Among 9 crystals that contain zinc I want to find one with a Debye temperature of 523.38 K, within 7.00 K. The Debye temperature is computed with PET-OMat-S in UPET for one candidate after another.

From earlier calculations I already know the volume per atom of each candidate:

| candidate | volume per atom (Å³) |
|---|---|
| MgZnCd3Te4Se (C222) | 33.24 |
| Zr2VZn3 (R-3m) | 17.00 |
| Zn3Al5Au4 (P-42m) | 18.76 |
| ZnHg5Se5S (Pm) | 28.83 |
| Zn3HgTe2SeS (Cm) | 27.29 |
| MgZnCd2Te3Se (Pm) | 32.33 |
| Zn4TeSe2S (Pm) | 24.17 |
| Zn3SiGe2C3S3 (P31c) | 15.13 |
| Cs5KZnSe4 (Cc) | 41.05 |

I rely on a pattern seen earlier for crystals that contain zinc: those with a larger volume per atom mostly show a lower Debye temperature.

The first candidate is MgZnCd3Te4Se. It gives 177.13 K. Since the value lies below the target, I choose a crystal with a smaller volume per atom. This is Zr2VZn3 (17.00 Å³), which gives 304.43 K. Too low, then. I move to Zn3SiGe2C3S3, whose volume per atom is smaller at 15.13 Å³, and get 526.38 K. That is within the tolerance, so this is the crystal I was looking for.